# Finding the biaxial strain in the (001) plane at which WB4 (Immm) reaches a wanted maximum zone-centre phonon frequency without LO shift

Here I determine the biaxial strain in the (001) plane at which WB4 (Immm) reaches a maximum zone-centre phonon frequency without LO shift of 801 cm⁻¹, within 2 cm⁻¹, by calculation with MACE-MPA-0 in MACE. The settings available to me are -1.5, -0.75, 0, +0.75 and +1.5 %, and nothing in between.

A first run at -0.75 % yields 810 cm⁻¹. The value is above the target. To learn which direction lowers it, I run a second point at +0.75 % and get 829 cm⁻¹. The straight line through the last two runs crosses the target at about -1.46 %. I therefore calculate at -1.5 %, the nearest setting, which yields 802 cm⁻¹. That is close enough to the target of 801 cm⁻¹, and I stop.